The search is for a crystal among 14 crystals of space group Pm whose mean nearest-neighbour distance is 2.96 Å within 0.05 Å. Calculations with rev-vdW-DF2 in VASP 6.6.1 are done for one candidate at a time.

The mean atomic mass is already known for every candidate and is listed below.

<table>
<tr><th>candidate</th><th>mean atomic mass (u)</th></tr>
<tr><td>Mg2CdSn5O8</td><td>55</td></tr>
<tr><td>Ge2Sn2Te2SeS</td><td>94</td></tr>
<tr><td>WMo3O12</td><td>41</td></tr>
<tr><td>Mo4TeSe4S3</td><td>77</td></tr>
<tr><td>BiSb3Te6</td><td>134</td></tr>
<tr><td>WMoTe2Se2</td><td>115</td></tr>
<tr><td>Si3C</td><td>24</td></tr>
<tr><td>Ga3SbTe4Se2</td><td>100</td></tr>
<tr><td>Nb3Ru3Si2GeSn</td><td>83</td></tr>
<tr><td>Ge2BiSb3Te8</td><td>124</td></tr>
<tr><td>Ag2C2SN2O</td><td>39</td></tr>
<tr><td>HfTiSn2Se3S5</td><td>72</td></tr>
<tr><td>CrMo3O12</td><td>33</td></tr>
<tr><td>In3Ge2BiTe8</td><td>123</td></tr>
</table>

Previous results on crystals of space group Pm were used as a guide. For these, a higher mean atomic mass has mostly been accompanied by a larger mean nearest-neighbour distance. The first candidate is HfTiSn2Se3S5, for which a mean nearest-neighbour distance of 2.55 Å is obtained. To bring the result up, Ga3SbTe4Se2 was tried, having a higher mean atomic mass of 100 u. It gives 2.65 Å. As the result is below the target, In3Ge2BiTe8 was chosen next for its higher mean atomic mass (123 u). This gives 2.94 Å. This crystal meets the tolerance and is the one that was looked for.